The search covers 12 crystals of space group P3m1 that contain oxygen. Target: a Fermi velocity of 1.3 ×10⁵ m/s, within 0.1 ×10⁵ m/s. Each candidate is calculated in turn, with PBE in VASP.

Each candidate has a mean nearest-neighbour distance from earlier calculations. These are listed below.

\begin{tabular}{lr}
\hline
candidate & mean nearest-neighbour distance (Å) \\
\hline
InAgTeO & 2.402 \\
GaAgO2 & 1.960 \\
AlCuO2 & 1.838 \\
NbWCO & 2.038 \\
VWCO & 1.947 \\
TaWCO & 2.049 \\
CaGeCO & 2.075 \\
SrGeCO & 2.131 \\
Nb2CO & 2.024 \\
YAgTeO & 2.408 \\
YCuTeO & 2.253 \\
InAgSO & 2.338 \\
\hline
\end{tabular}

Earlier results cover crystals of space group P3m1 that contain oxygen. In these, the Fermi velocity is mostly higher where the mean nearest-neighbour distance is larger. The search uses this as a guide.

Candidate one is YAgTeO. Result: 2.9 ×10⁵ m/s.

That is too high. The next candidate has a smaller mean nearest-neighbour distance: CaGeCO, at 2.075 Å. It gives 1.7 ×10⁵ m/s.

A straight line through the last two results points to a mean nearest-neighbour distance of roughly 1.964 Å. Among those left, GaAgO2 is nearest with 1.960 Å. Its result is 1.3 ×10⁵ m/s.

This is the crystal sought. The search ends after three runs.